Calculations with PBEsol in GPAW, done one candidate at a time, are used to find which of 9 crystals of space group P6_3/mmc has an effective hole mass of 2.34 mₑ within 0.06 mₑ.

Known values of the minimum direct gap from earlier calculations are collected for all candidates here.

```
candidate  minimum direct gap (eV)
ScN                          1.058
MgMoN2                       1.642
BaGeO3                       3.584
RbBiTe2                      1.279
KBeSb                        1.134
NaBeBi                       0.806
MgHCl                        2.897
PbTe                         0.981
AlAuO2                       1.767
```

Among crystals of space group P6_3/mmc, a larger minimum direct gap has mostly gone with a larger effective hole mass in earlier results, and the search uses this to choose.

The first candidate is AlAuO2, with an effective hole mass of 1.56 mₑ. With the result too low, MgHCl is chosen for its larger minimum direct gap of 2.897 eV. It returns 0.80 mₑ. The result for MgHCl moved away from the target, against the rule of thumb, so the minimum direct gap is not all that counts. Since the result falls short of the target, BaGeO3 follows, its minimum direct gap being larger at 3.584 eV. The result is 2.32 mₑ. This crystal matches the target of 2.34 mₑ and is the one that was looked for. The search ends after three runs.